**Matching a wanted minimum optical phonon frequency among crystals of three elements**

Among 9 crystals of three elements, we look for one with a minimum optical phonon frequency of 70 cm⁻¹, within 7 cm⁻¹. The minimum optical phonon frequency is calculated with PBEsol in VASP for one candidate after another.

Earlier calculations give the following values of volume per atom for the candidates.

| candidate | volume per atom (Å³) |
|---|---|
| AgAuSe (Cmcm) | 21.73 |
| Ga3SbP4 (I-42m) | 22.20 |
| CuAgI2 (P-4m2) | 29.66 |
| NbRhGe (half-Heusler) | 17.17 |
| BaHfN2 (R3m) | 19.37 |
| Hg4Se3S (P-4m2) | 28.12 |
| NiIrSi (half-Heusler) | 13.79 |
| Ga3In2As5 (Cm) | 24.80 |
| YbMg2Sb2 (P-3m1) | 27.44 |

A useful guide comes from earlier results for crystals of three elements. Those with a larger volume per atom mostly have a lower minimum optical phonon frequency, so we pick candidates with this in mind.

We begin with Hg4Se3S, for which the calculation gives 18 cm⁻¹. Since we are below the target, we choose a crystal with a smaller volume per atom. Ga3In2As5, at 24.80 Å³, gives 48 cm⁻¹. A linear estimate from the last two results points to a volume per atom of about 22.37 Å³. Of those left, Ga3SbP4 is nearest at 22.20 Å³. It gives 43 cm⁻¹. For Ga3SbP4, the result went the wrong way despite the rule of thumb. Clearly the volume per atom does not decide everything, and the search goes on. Since we are below the target, we choose a crystal with a smaller volume per atom. BaHfN2, at 19.37 Å³, gives 70 cm⁻¹. This is the crystal we were looking for, and the search ends here after four runs.